We search for the biaxial strain in the (111) plane that brings the mean nearest-neighbour distance of InP (zinc blende) to 2.5330 Å ± 0.0004 Å. All runs use LDA in CP2K. Calculations can be done at -1, 0, +1 and +2 % only.

We start at -1 %. The result is 2.5149 Å. The last result is too low, and stretching a crystal usually moves its atoms apart. The next setting is 0 %. It yields 2.5289 Å. We go further in the same direction, to +2 %. The result is 2.5339 Å. Between 0 % and +2 % the result crosses the target. At +1 % it is 2.5317 Å. Between +1 % and +2 % there is no further setting to try. Their results enclose 2.5330 Å, yet neither is within the tolerance. The closer one is +2 %, at 2.5339 Å. A linear estimate places the target near +1.6 %.